### Locating the strain along [111] under uniaxial stress that yields the required c-axis lattice thermal conductivity at 300 K in Li2Se (antifluorite)

The aim is to find the strain along [111] under uniaxial stress at which the c-axis lattice thermal conductivity at 300 K of Li2Se (antifluorite) reaches 9.3 W/(m K), to within 0.1 W/(m K). This is determined from calculations with PBEsol in ABINIT. Results can only be obtained for -2, -1, +1 and +2 %.

A first run at +1 % yields 10.3 W/(m K). Too high, but with only one point the direction is unclear. A second run at -1 % gives 11.9 W/(m K). On a linear estimate from the two latest runs, the target lies near +2.3 %. The nearest setting is +2 %, giving 9.3 W/(m K). The result is within the tolerance, and no further runs are needed.